## Search over biaxial strain in the (001) plane for a wanted mean nearest-neighbour distance of Cs2Pb2IBr2Cl3 (Pmm2)

Calculations with PET-MAD-S 1.6 in UPET were used to find the biaxial strain in the (001) plane at which Cs2Pb2IBr2Cl3 (Pmm2) has a mean nearest-neighbour distance of 3.1342 Å, within 0.0020 Å. Calculations are restricted to the settings -1, 0, +1 and +2 %, and no others can be run.

First, a run at 0 % was made, giving 3.1051 Å.

So far the value is too low. The next setting, +1 %, was picked on the side indicated by the fact that stretching a crystal usually moves its atoms apart, and it gave 3.1190 Å.

By a linear estimate through the last two runs, about +2.1 % would be needed. At +2 %, the nearest setting available, 3.1334 Å was obtained.

With this result the target of 3.1342 Å is reached within the tolerance, and the search was ended after three runs.